Search over pressure for a chosen mean nearest-neighbour distance of BaHgPbSe3 (P-6)

This section looks for the pressure that gives BaHgPbSe3 (P-6) a mean nearest-neighbour distance of 2.818 Å, within 0.006 Å. All runs use PBE in VASP. Calculations are available only at 0, 2, 4 and 8 GPa.

The search starts at 0 GPa. The result is 2.945 Å. A result that is too high calls for a change of setting. The change is chosen because pressure usually brings the atoms closer together. 4 GPa is taken next. It yields 2.881 Å.

A straight line through the last two runs reaches the target at about 7.9 GPa. The nearest available setting is 8 GPa. It gives 2.820 Å. This value is close enough to the target. The search is complete.